Finding the pressure that gives GaB7P4N4 (Pmm2) a target lattice parameter a

At which pressure does the lattice parameter a of GaB7P4N4 (Pmm2) come to 5.880 Å, within 0.001 Å? We answer this with PBE+D3(BJ) calculations in VASP. Runs are available at 0, 1, 2 and 3 GPa and at no other setting.

The first run, at 0 GPa, gives 5.888 Å. It is known that pressure usually shortens the lattice parameters. As the present result is too high, the search continues with 2 GPa and finds 5.873 Å.

Drawing a straight line through the last two results places the target near 1.1 GPa. We take 1 GPa, the nearest setting we can use, and obtain 5.880 Å. This falls inside the tolerance, and no further run is needed.